The aim is to find the biaxial strain in the (0001) plane at which Zn2SeS (P3m1) has a band gap of 2.379 eV, within 0.006 eV. Method: HSE06@PBE in GPAW. Structures had been relaxed with PBE before these calculations. The search is limited to -1.5, 0, +1.5 and +3 %, as runs at other settings are not possible.

At 0 % the result is 2.392 eV.

The result is too high, and a single run cannot tell which way to move. At +3 % it is 2.305 eV.

The target lies between the results at 0 % and +3 %. The next run, at +1.5 % between them, gives 2.361 eV.

No setting meets the target. 0 % and +1.5 % are neighbours, and the target lies between their results, but neither is within the tolerance. The closest is 0 %, with 2.392 eV. A straight line between the two results reaches 2.379 eV at about +0.6 %.

All runs described above are collected here in the order of execution.

```
strain (%)  band gap (eV)
0                   2.392
3                   2.305
1.5                 2.361
```